Which of these 9 crystals that contain aluminium has a minimum direct gap of 3.00 eV, within 0.20 eV? The minimum direct gap is calculated for one candidate at a time with HSE03 in the unnamed code. Relaxation of the structures was done separately, with PBEsol.

The table below gives the mean atomic mass of each candidate, which is known beforehand.

| candidate | structure | mean atomic mass (u) |
|---|---|---|
| AlGa2AsP2 | Imm2 | 50.55 |
| Al4GaB7N12 | P3m1 | 17.56 |
| Al2O3 | R-3c | 20.39 |
| La2YAlO6 | P4/mmm | 48.97 |
| Sc3AlN4 | C2/m | 27.23 |
| TaAlO4 | C2/m | 45.32 |
| AlCuC2O6 | R-3 | 21.05 |
| Sc4Al2GaInN8 | P2/m | 33.15 |
| AlIn2As3 | Imm2 | 80.23 |

The choice is guided by earlier results for crystals that contain aluminium. There, crystals with a higher mean atomic mass mostly had a smaller minimum direct gap. We start with Sc3AlN4 and get 2.24 eV. That is below the target. A crystal with a lower mean atomic mass should help, so Al2O3 (20.39 u) is next, giving 7.73 eV. The linear estimate is a mean atomic mass of about 26.28 u. AlCuC2O6, whose mean atomic mass is 21.05 u, comes nearest and gives 3.18 eV. That matches 3.00 eV within the tolerance, so this is our crystal.